This example asks at which pressure the minimum optical phonon frequency of MgZn2Ag (Heusler) equals 133 cm⁻¹, to within 2 cm⁻¹. We answer it by calculations in VASP with PBEsol. Calculations are available only at the following settings: 0, 4, 8 and 12 GPa.

A first run at 0 GPa yields 124 cm⁻¹. Since the first run already sat at one end of the range of settings and its value was too low, the remaining candidates all lie on one side of it. Of these, 8 GPa comes next, and it gives 145 cm⁻¹. Taking the last two runs and joining them with a straight line, we expect the target at roughly 3.4 GPa. The closest available setting, 4 GPa, gives 133 cm⁻¹. With this, the target of 133 cm⁻¹ is met within the tolerance, and the search is complete.